Which of the 10 films with (100) faces has an ionisation energy of 5.9 eV, within 0.1 eV, is found by calculating candidates in turn with PBEsol in GPAW. The structures used here are those relaxed with PBE. The table gives the band gap of the candidates, taken from earlier calculations.

\begin{tabular}{lrrr}
\hline
candidate & crystal structure & film & band gap (eV) \\
\hline
YTaO4(100) & I-4m2 & 8.0 Å & 3.510 \\
AlGaO3(100) & C2/m & 17.7 Å & 2.951 \\
SiGe6(100) & C2/m & 16.3 Å, H-capped & 0.519 \\
Ga2InAsP2(100) & Imm2 & 6.1 Å & 0.466 \\
GaAlP2(100) & P-4m2 & 5.8 Å & 0.468 \\
ZrO2(100) & P4\_2/nmc & 9.1 Å & 2.848 \\
AlGa4P5(100) & Imm2 & 3.9 Å & 1.977 \\
TiSnPb2O6(100) & I4/m & 11.4 Å & 1.894 \\
Al2O3(100) & C2/m & 5.8 Å & 4.164 \\
Ga6AsP5(100) & C2 & 17.6 Å & 0.981 \\
\hline
\end{tabular}

In earlier results for films with (100) faces, the band gap and the ionisation energy mostly rise together: a larger band gap, a higher ionisation energy. This trend guides the search among the candidates.

1. For AlGaO3(100), the first candidate, the calculated ionisation energy is 6.9 eV.
2. To lower the result, Ga6AsP5(100) is taken next, with a smaller band gap of 0.981 eV. It gives 5.2 eV.
3. Fitting a straight line to the last two results gives a band gap of roughly 1.792 eV. Of those left, TiSnPb2O6(100) (1.894 eV) is nearest, and its value is 5.9 eV.

This crystal meets the target 5.9 eV within the tolerance, so it is the one sought. The search ends after three runs.